**A crystal with a chosen density of states near the Fermi level among crystals that contain barium**

Among 11 crystals that contain barium, one with a density of states near the Fermi level of 0.75 states/eV per atom is sought. The tolerance is 0.02 states/eV per atom. Candidates are calculated one after the other with PBEsol in VASP.

For each candidate, the volume per atom is known from previous calculations. The table collects these values.

| candidate | volume per atom (Å³) |
|---|---|
| BaMgGa (P4/nmm) | 29.346 |
| BaAs2 (P6/mmm) | 27.731 |
| BaSrTa2O6 (Amm2) | 13.281 |
| BaNi2SbAs (I4mm) | 20.926 |
| Ba2Si3Ge (Imm2) | 25.447 |
| BaAlAg2 (R-3m) | 26.052 |
| Ba2CdHgO4 (P4/mmm) | 20.458 |
| Ba2CoNiTe4 (P4mm) | 27.871 |
| BaCu4As2 (R-3m) | 17.383 |
| BaRh2Bi2 (I4/mmm) | 25.427 |
| Ba2TiMoO6 (Fm-3m) | 12.721 |

Earlier results for crystals that contain barium show a trend. Those with a larger volume per atom mostly have a higher density of states near the Fermi level. This guides the choice. The rule applies only to crystals that contain barium. BaAs2 is calculated first. Its density of states near the Fermi level is 0.46 states/eV per atom. This lies below the target. The search moves to a larger volume per atom. The candidate is BaMgGa (29.346 Å³), and it gives 0.77 states/eV per atom. This crystal is the one sought. The search ends.